# Finding the thickness of a film with (111) faces that gives Cu2O (Pn-3m) the wanted ionisation energy

The question is at which thickness of a film with (111) faces the ionisation energy of Cu2O (Pn-3m) reaches 5.741 eV, within 0.020 eV. I answered it with HSEsol calculations in VASP. The crystal structures were relaxed beforehand with a different method, PBEsol. Runs are limited to 4.9, 7.3, 9.8 and 12.2 Å, and no other settings are available.

The first run, at 4.9 Å, gives 6.147 eV. Since the first run used an extreme setting and its value was too high, the search can only move one way from there. The next run, with 7.3 Å, gave 5.871 eV.

The value moved towards the target without reaching it, so 9.8 Å, further along, is next. It comes out at 5.830 eV. That moved the right way but not far enough, so the next run is further on, at 12.2 Å. It gives 5.745 eV. This one is inside the tolerance, which ends the search.